## Finding the biaxial strain in the (001) plane that gives Al3Co (P4/mmm) a set mean nearest-neighbour distance

At which biaxial strain in the (001) plane does the mean nearest-neighbour distance of Al3Co (P4/mmm) come to 2.513 Å? We accept results within 0.002 Å. The calculations use LDA in CP2K 2026.2. The runs are limited to 0, +0.8, +1.6 and +2.4 %.

The first run is at 0 %. It gives 2.491 Å. It is known that stretching a crystal usually moves its atoms apart. The current value is too low, so the next setting was +1.6 %. This run gave 2.508 Å.

The last two runs give a linear estimate of about +2.07 %. The nearest available setting is +2.4 %. It gives 2.516 Å. +1.6 % and +2.4 % are neighbouring settings. Their results enclose the target of 2.513 Å. Still, both miss the tolerance. The nearer result is for +2.4 %, at 2.516 Å. A straight line between them meets the target at about +2.10 %.